## The biaxial strain in the (001) plane required for a set volume per atom in CoSe (NiAs type)

We seek the biaxial strain in the (001) plane at which CoSe (NiAs type) has a volume per atom of 14.86 Å³, to within 0.03 Å³. The volume per atom is calculated with MACE-MPA-0 using MACE 0.3.16. Consider only -2, -1, 0, +1 and +2 %, since runs at any other setting are not possible here.

Start with +2 %. The result is 15.36 Å³.
The current result is too high. It is known that stretching a crystal usually gives it more volume. The search therefore moves to 0 %, which gives 15.01 Å³.
A straight line through the last two runs reaches the target at about -0.9 %. The nearest available setting is -1 %, which gives 14.84 Å³.
The value is accepted. In total, three runs were made.